Band gap of CaF2 (fluorite) as a function of share of Ca replaced by Zn

r2SCAN calculations with VASP locate the share of Ca replaced by Zn giving CaF2 (fluorite) a band gap of 5.41 eV (tolerance 0.20 eV). The accessible settings are restricted to 0, 25, 50, 75 and 100 %.

A first calculation at 100 % yields 4.23 eV.

The first run, at an extreme setting, gave a value too low, so only settings on one side remain. 75 % is next and gives 4.56 eV.

The last two results, joined by a straight line, meet the target near 11 %. At 0 %, the closest available setting, the value is 7.98 eV.

The linear estimate is about 56 %. Its nearest available setting, 50 %, returns 5.02 eV.

With the target enclosed by 0 % and 50 %, the next run is at 25 %. The result is 5.83 eV.

Settings 25 % and 50 % are neighbours whose results enclose the target of 5.41 eV. Neither is within tolerance, so no setting qualifies. The closest result, 5.02 eV, comes from 50 %. A linear estimate places the target at about 38 %.